The question is which strain along [0001] under uniaxial stress brings the uniaxial stress of Zr2AlC (P6_3/mmc) to 1.2 GPa, within 0.1 GPa. It is answered with SevenNet-0 in SevenNet 0.13.0. Values are available at -1, -0.5, +0.5 and +1 %. Other settings have no entries.

The first run, at −0.5 %, gives −0.6 GPa. The value so far is too low. Since more stretching needs more tensile stress, the next run uses +1 %. It gives 1.2 GPa. The result is within the tolerance, so no further run is needed.